## KAlRu2O6 (Imm2): setting the density by biaxial strain in the (001) plane

For KAlRu2O6 (Imm2), runs with LDA in SIESTA 5.4.2 search for the biaxial strain in the (001) plane that brings the density to 5.783 g/cm³, within 0.006 g/cm³. Runs are possible only at -1, -0.5, 0, +0.5 and +1 %.

The search begins at +0.5 %, with a result of 5.794 g/cm³.

So far the result is too high. Because stretching a crystal usually lowers its density, the search turns to +1 %. The run there gives 5.764 g/cm³.

No setting meets the tolerance. The neighbouring settings +0.5 % and +1 % bracket the target of 5.783 g/cm³, but neither result lies close enough. Closest is +0.5 %, at 5.794 g/cm³. A straight line between the two results reaches the target at about +0.68 %.